Using HSE06 in VASP, I went through 14 crystals that contain selenium one at a time to find one with a refractive index at 193 nm of 2.54, allowing 0.03.

The table below lists the band gap of each candidate, taken from earlier calculations.

| candidate | band gap (eV) |
|---|---|
| InAgSe2 (I-42d) | 0.98 |
| Mg3ZnSe2S2 (Cmm2) | 3.45 |
| Mg4SeO3 (Pm-3m) | 4.67 |
| CuBSeS (P-4) | 2.59 |
| Mg3ZnSe2S2 (Pm) | 3.35 |
| ZnCuAgSiSe4 (I-4) | 1.47 |
| MgGe2SeS2 (I4/mmm) | 0.87 |
| Li2AlGaSe4 (I-4) | 3.62 |
| Mg3ZnSe4 (P-43m) | 3.20 |
| AlGaTeSeS (Cc) | 2.85 |
| Mg4Se3O (Pm-3m) | 2.49 |
| AlCuSe2 (P6_3/mmc) | 1.89 |
| Al2TeSeS (Cc) | 3.45 |
| AlGaCu2Se4 (I-4) | 1.81 |

Earlier results for crystals that contain selenium showed that those with a larger band gap mostly had a higher refractive index at 193 nm, so I used that to guide the choice.

1. I started with CuBSeS, which gave 2.38.
2. Since the value was too low, I went for AlGaTeSeS, with a larger band gap of 2.85 eV. It came out at 2.52.

After two runs, AlGaTeSeS gave 2.52, which was within tolerance.